## Searching crystals that contain indium for a chosen volume per atom

We have 10 crystals that contain indium. We want one whose volume per atom is 10.81 Å³, give or take 0.60 Å³. Candidates are calculated one by one with PET-MAD-S 1.6 in UPET.

The known values of mean atomic mass for the candidates are as follows.

| candidate | mean atomic mass (u) |
|---|---|
| VInO4 (I4_1/a) | 38.3 |
| Ga3In3As2N4 (P3m1) | 63.3 |
| Cs2LiInBr6 (Fm-3m) | 86.7 |
| Ga3InSb2As2 (R3m) | 89.7 |
| Al3In3Sb2AsP3 (P1) | 69.7 |
| AlIn2SbP2 (Imm2) | 73.4 |
| LiMgIn2 (F-43m) | 65.2 |
| La2InAgSb4 (P-4m2) | 123.4 |
| AlIn2Bi3 (P3m1) | 147.3 |
| AlIn3As4 (Amm2) | 83.9 |

For crystals that contain indium, earlier results link mean atomic mass and volume per atom. Where the mean atomic mass is higher, the volume per atom is mostly larger too. That steers the search.

Our first choice is Al3In3Sb2AsP3. The calculation gives 25.96 Å³.

Too high. The next candidate should have a lower mean atomic mass. We take VInO4 (38.3 u), which gives 10.98 Å³.

That matches 10.81 Å³. The search ends after two runs.